Among 12 crystals that contain aluminium, we search for one with an electron mean free path at 300 K of 7.2 nm within 1.0 nm, calculating each candidate separately with r2SCAN in the unnamed plane-wave code. Earlier calculations give the following values of Drude plasma energy for the candidates.

```
candidate,structure,Drude plasma energy (eV)
Al3NiCuPt,P4mm,6.33
Hf2AlSi2,Immm,4.44
TiAlNi2,Heusler,4.37
Al2Ni,P-3m1,6.38
TiAlCuIr,F-43m,3.91
Al2CuIr,Heusler,7.35
Ti2Al,P6_3/mmc,3.22
Ti2AlC,R3m,3.58
TiAl,Pmma,3.69
Al3Ni2,P-3m1,5.38
AlRu5,P-62m,4.35
Al3Pt2,P-3m1,5.54
```

For crystals that contain aluminium, earlier results show that a higher Drude plasma energy mostly goes with a longer electron mean free path at 300 K, and the choice of candidates followed this trend.

For the first candidate, TiAlNi2, the result is 2.4 nm. Too low, so a crystal with a higher Drude plasma energy is tried: Al3Ni2, at 5.38 eV, which gives 31.2 nm. A linear estimate from the last two results points to a Drude plasma energy of about 4.54 eV. The closest remaining candidate is Hf2AlSi2, with 4.44 eV, which gives 7.4 nm. This crystal meets the target within the tolerance, which ended the search after three runs.